The aim here is to find the shear strain between [010] and [001] that gives La2Br3Cl3 (Pm) a minimum direct gap of 5.67 eV within 0.01 eV. All calculations were done with PBE0 in Quantum ESPRESSO. Before these calculations, I relaxed all structures with PBEsol. Only 0, +1.8, +3.6 and +5.4 % can be used as settings.

At 0 %, the first calculation yields 5.74 eV.

First run: an extreme setting, and the value is too high. There is nothing further out in that direction, so the search moves the other way. +3.6 % gives 5.68 eV. This is within the tolerance of the target, so I stopped the search here.